We look for the biaxial strain in the (0001) plane at which ZnS (wurtzite) has a strain normal to the plane of −0.716 %. A difference of 0.200 % is allowed. The runs use PBE in SIESTA. We can only run the calculation at -2.4, -1.2, +1.2 and +2.4 %. No other settings are available.

The first run, at +2.4 %, gives −1.603 %. With the value too low, and knowing that a crystal that is stretched in a plane usually gets thinner across it, we choose +1.2 %. This run gives −0.801 %. This meets the target. The search is over after two runs.